The study seeks the share of Cd replaced by Hg at which Cd2PbTe2Se (Cm) has an effective electron mass of 0.18 mₑ, within 0.01 mₑ. We run PBEsol in CP2K to find it. The structures come from a prior relaxation with r2SCAN. Runs are available at 25, 50, 75 and 100 % and at no other setting.

The search begins at 100 %, which gives 0.13 mₑ. The opening run at the edge of the range returns a value below the target. That leaves settings on one side only, and 50 % comes next, with a result of 0.20 mₑ. A straight line through the two latest points meets the target near 64 %. At 75 %, the closest available setting, we obtain 0.18 mₑ. The result lies within the tolerance, which ends the search after three runs.